Finding the biaxial strain in the (010) plane that gives Si4Ge6SnPb (Pm) a chosen density

The task is to find the biaxial strain in the (010) plane at which Si4Ge6SnPb (Pm) has a density of 5.22 g/cm³. A deviation of 0.02 g/cm³ is allowed. Each run uses r2SCAN in VASP. Only a fixed set of settings is available. These are -4.5, -3, -1.5 and 0 %.

We begin with 0 %. This gives 5.06 g/cm³. So far the result is too low. Since stretching a crystal usually lowers its density, we move to -1.5 %. The result is 5.17 g/cm³.

We moved toward the target but did not reach it. We continue to -3 %. This gives 5.29 g/cm³. The target, 5.22 g/cm³, falls between the results for -3 % and -1.5 %. No setting lies between these two. Neither result is close enough. The best available is -1.5 %, which gives 5.17 g/cm³. Linear interpolation puts the target at about -2.1 %.